# Screening of phosphorus-doped crystals for a target substitution energy

Among 12 phosphorus-doped crystals, the one with a substitution energy of 8.1 eV, within 0.2 eV, is sought. The substitution energy is calculated for one candidate at a time with PBEsol in the unnamed code. Earlier calculations provide the change in volume per atom of every candidate, as summarised in the table below.

| candidate | crystal structure | defect | change in volume (%) |
|---|---|---|---|
| Nb2FePtSn2 | I-42d | P-doped, cell of 24 atoms | -1.92 |
| Mg3BN3 | P6_3/mmc | P-doped, cell of 56 atoms | 3.55 |
| Mg2Zn3Te5 | R3m | P-doped, cell of 40 atoms | -1.80 |
| BaRuO3 | P6_3/mmc | P-doped, cell of 30 atoms | 4.16 |
| Ga3InAs4 | R3m | P-doped, cell of 48 atoms | -0.47 |
| ThGeTe | I4/mmm | P-doped, cell of 30 atoms | -1.33 |
| Y2CS | R-3m | P-doped, cell of 28 atoms | 2.31 |
| Nb3S4 | P6_3/m | P-doped, cell of 28 atoms | 0.31 |
| Pb3SeS2 | I4/mmm | P-doped, cell of 30 atoms | -0.79 |
| Sb3Te2 | R-3m | P-doped, cell of 65 atoms | -0.98 |
| Ba3HfTi2O9 | Cmm2 | P-doped, cell of 30 atoms | 8.52 |
| MgZn6CdO8 | Cm | P-doped, cell of 32 atoms | 3.11 |

Among phosphorus-doped crystals, earlier results indicate that the substitution energy is mostly higher where the change in volume per atom is larger. This trend was used in selecting candidates. For P-doped BaRuO3, the first candidate, the substitution energy is calculated to be 4.2 eV. With the result below the target, P-doped Ba3HfTi2O9 is selected next for its larger change in volume per atom of 8.52 %. This yields 8.0 eV. This is within the tolerance of the target, 8.1 eV, and this crystal is therefore identified as the one sought. The search ended after two runs.